The aim is to identify, among 14 crystals that contain indium, one whose formation energy equals -0.42 eV/atom within 0.04 eV/atom. Each candidate is calculated separately in MACE using MACE-MPA-0. Each candidate is listed below with its previously known mean atomic mass.

```
candidate	mean atomic mass (u)
InSnPS6 (R3)	50.76
InFe2Co4Sb (R-3m)	73.00
Y2InTl5 (I4/mmm)	164.32
YAlInN3 (P2_1)	45.45
AlGaIn2N4 (P3m1)	47.80
Al2In2CoAu (R-3m)	89.92
In4Sb3N (P-43m)	104.82
ScGaIn2N4 (C2/m)	50.04
Ga3InN4 (Amm2)	47.50
Na5In3O4 (Cmmm)	43.62
InGeSbS4 (I-4m2)	62.49
GaIn3As4 (Pm-3m)	89.23
Al4In2As3P3 (Cm)	54.60
Ga3InO6 (R32)	42.00
```

In earlier results for crystals that contain indium, those with a higher mean atomic mass have, for the most part, a higher formation energy. The selection of candidates takes this into account.

The first candidate is ScGaIn2N4, whose formation energy comes out as -0.32 eV/atom. Too high, so Na5In3O4 is tried next, with a lower mean atomic mass of 43.62 u. Its result is -1.02 eV/atom. Too low. The search turns to AlGaIn2N4, whose mean atomic mass of 47.80 u is higher, and finds -0.40 eV/atom. The result is within the tolerance, and the search ends with this crystal.